Target: a lattice parameter a of 6.5615 Å for YPtSn (half-Heusler), within 0.0100 Å. The share of Sn replaced by Ge is varied. Runs use PBEsol in the unnamed plane-wave code. Runs are available only at 0, 25, 50, 75 and 100 %.

At 100 %, the first run gives 6.3688 Å.

The first run used the setting at the end of the range, and its value was too low. Only settings on one side remain. The next run uses 75 % and gives 6.4207 Å.

A straight line through the last two runs reaches the target at about 7 %. The nearest setting available is 0 %. It gives 6.5659 Å.

This is within the tolerance. The search ends.